# Finding a crystal with a target ionisation energy among films that contain indium

Among 11 films that contain indium, I look for an ionisation energy of 3.98 eV within 0.05 eV. Each candidate is calculated in turn with PBEsol in CP2K 2026.2. The geometries come from an earlier relaxation with r2SCAN, not from the method used for the properties.

Earlier calculations give the band gap for each candidate, as summarised below.

| candidate | crystal structure | film | band gap (eV) |
|---|---|---|---|
| Sc4InN5(010) | Immm | 9.0 Å | 0.69 |
| InGaZnO4(11-20) | R3m | 6.6 Å | 1.52 |
| AlGa2In2P5(010) | Cm | 7.9 Å | 1.28 |
| Al2InSb3(100) | I-4m2 | 4.4 Å | 1.18 |
| Ga2In3As3P2(11-20) | R3m | 8.3 Å | 1.14 |
| Al2In3As3P2(11-20) | R3m | 8.3 Å | 1.27 |
| In2O3(100) | C2/m | 5.8 Å | 0.73 |
| Ga3In2As4P(11-20) | R3m | 6.1 Å | 0.36 |
| GaInAs2(100) | Pmn2_1 | 12.4 Å | 0.83 |
| AlGaIn3P5(11-20) | R3m | 8.1 Å | 1.36 |
| MgHfIn2O6(11-20) | P-3m1 | 7.0 Å | 1.81 |

In earlier results for films that contain indium, candidates with a larger band gap mostly showed a higher ionisation energy. I choose the next candidate accordingly.

For the first candidate, Al2InSb3(100), the calculation gives 5.00 eV. Too high. A crystal with a smaller band gap comes next, namely Sc4InN5(010) at 0.69 eV, which gives 4.01 eV. This crystal is the one sought, as its value is close enough to 3.98 eV to meet the tolerance.